# Finding the biaxial strain in the (001) plane that gives In2CdO4 (spinel) a chosen in-plane stress

Goal: an in-plane stress of 2.1 GPa for In2CdO4 (spinel), within 0.2 GPa, by choosing the biaxial strain in the (001) plane. Method: PBEsol, run in Quantum ESPRESSO. Runs are available only at -1.5, -0.75, +0.75 and +1.5 %.

The starting point is +0.75 %. There the value is 1.0 GPa.

At this point the value is too low. A known fact helps here: more stretching needs more tensile stress. It points the search toward +1.5 %. The value for +1.5 % is 2.0 GPa. So +1.5 % is the answer: it gives 2.0 GPa. The search used two runs.